Goal: among 8 crystals of space group P4/m, find one with a degree of spin polarisation near the Fermi level of 17.14 % (tolerance 2.00 %). Each candidate is calculated separately in VASP 6.6.1 at the PBEsol level.

Earlier calculations give the volume per atom of each candidate:

| candidate | volume per atom (Å³) |
|---|---|
| CaMnB4C4 | 9.691 |
| MnFeMo4B4 | 10.280 |
| Co4PdPt5 | 13.495 |
| Co4Ni5Pd | 10.973 |
| LaNdB4C4 | 11.031 |
| Fe5Co4Pd | 11.440 |
| Mn5Co4Pd | 11.774 |
| MnFeW4B4 | 10.351 |

Guide for the choice: in earlier results for crystals of space group P4/m, volume per atom and degree of spin polarisation near the Fermi level mostly rise together. First candidate: Fe5Co4Pd, with a degree of spin polarisation near the Fermi level of 69.96 %. Since the value is too high, a crystal with a smaller volume per atom is chosen next. This is CaMnB4C4, with 9.691 Å³, and it gives 3.92 %. Drawing a straight line through the two latest points gives a volume per atom of roughly 10.041 Å³. MnFeMo4B4, with 10.280 Å³, is nearest and yields 15.79 %. That matches. Search done after three runs.